**Adjusting the pressure to set the lattice parameter b of Ta5NbRu6 (C2/m)**

To find the pressure for which the lattice parameter b of Ta5NbRu6 (C2/m) equals 4.2943 Å within 0.0010 Å, we run a series of r2SCAN calculations in VASP. The choice is restricted to the settings 0, 2, 4 and 6 GPa, since runs are possible at these values only.

At 0 GPa, the starting point, the result is 4.3133 Å.

So far the value is too high. Since pressure usually shortens the lattice parameters, the next run moves to the side that this points to, with 4 GPa, and gives 4.2937 Å.

With the result inside the tolerance around the target of 4.2943 Å, the search is complete.